This run series determines the biaxial strain in the (0001) plane at which the density of In5BP2N4 (P3m1) reaches 5.772 g/cm³, within 0.020 g/cm³. Each run is a PBEsol calculation in VASP. Only the settings -2, -1, 0, +1 and +2 % are available for runs.

At +1 %, the first run gives 5.856 g/cm³.

The current value is too high. It is known that stretching a crystal usually lowers its density. The search therefore moves to +2 %, which gives 5.774 g/cm³. This meets the tolerance. The workflow ends the search.